Setting the biaxial strain in the (001) plane to reach a chosen density in Sc3Al2InN6 (Cm)

The task is to set the biaxial strain in the (001) plane so that the density of Sc3Al2InN6 (Cm) is 5.24 g/cm³, give or take 0.01 g/cm³. We use PBEsol calculations in VASP 6.6.1. The runs are limited to -1.5, -0.75, 0, +0.75 and +1.5 %.

We begin with a run at 0 %. It gives 5.11 g/cm³. The value so far is too low. We know that stretching a crystal usually lowers its density. So the next run used -1.5 %. It gave 5.24 g/cm³. This is within the tolerance, and the search is finished.